Using HSE06@PBE in GPAW, we calculate the minimum direct gap of 9 crystals of space group P-4m2 one by one until a value of 2.631 eV, within 0.100 eV, is found. All structures used here were relaxed beforehand with PBE.

As a guide, the known values of the mean atomic mass are listed below for each candidate.

| candidate | mean atomic mass (u) |
|---|---|
| InBN2 | 38.41 |
| Be2TeSe | 56.15 |
| LaNbO4 | 49.30 |
| Zr3HfS8 | 59.05 |
| Al2BiSb | 96.18 |
| CaZn5O6 | 38.58 |
| Mg3CdO4 | 31.17 |
| Zr3HfO8 | 48.35 |
| Zr3HfSe8 | 90.33 |

Earlier results for crystals of space group P-4m2 show a tendency for the minimum direct gap to be smaller when the mean atomic mass is higher. This is used to guide the selection. The search begins with Al2BiSb. Its minimum direct gap is 0.927 eV. This is too low, so a crystal with a lower mean atomic mass comes next: Zr3HfS8, whose mean atomic mass is 59.05 u. It gives 1.939 eV. The last two results define a straight line that reaches the target at a mean atomic mass of about 33.66 u. The nearest candidate still available is Mg3CdO4, with 31.17 u, and its result is 3.088 eV. A straight line through the last two results puts the target at a mean atomic mass of about 42.26 u. Of the crystals left, CaZn5O6 comes nearest, with 38.58 u, and gives 2.659 eV. For CaZn5O6 we obtain 2.659 eV, which meets the target after four runs.